At which biaxial strain in the (001) plane does NaBF4 (Cmcm) have a minimum direct gap of 7.824 eV, to within 0.010 eV? We address this with PBEsol calculations in GPAW. The crystal structures were relaxed beforehand with PBE. The set of possible settings was limited to -1, 0, +1 and +2 %.

A first calculation at 0 % returns 7.995 eV. The value exceeds the target. A second run at -1 % is needed to find the direction. It yields 8.073 eV. Fitting a straight line to the last two runs points to about +2.2 %. We take +2 % as the nearest option. The result is 7.829 eV. The tolerance is met, and the search stops after three runs.

For reference, every run from this screening is given below. The rows follow the order of execution.

| strain (%) | minimum direct gap (eV) |
|---|---|
| 0 | 7.995 |
| -1 | 8.073 |
| 2 | 7.829 |